### Search over biaxial strain in the (001) plane for a set minimum direct gap in Si2GeN4 (P2_1/m)

The target is a minimum direct gap of 3.580 eV for Si2GeN4 (P2_1/m), with a tolerance of 0.010 eV. The setting varied is biaxial strain in the (001) plane. Each run is a revPBE calculation in VASP. PBE was used for the preceding structure relaxation. The settings that can be computed are -2, -1, 0, +1 and +2 %.

The first run, at 0 %, gives 3.658 eV. Too high. A single run cannot show the direction, so +1 % is tried next. It gives 3.582 eV. This lies close enough to the target of 3.580 eV. The search stops after two runs.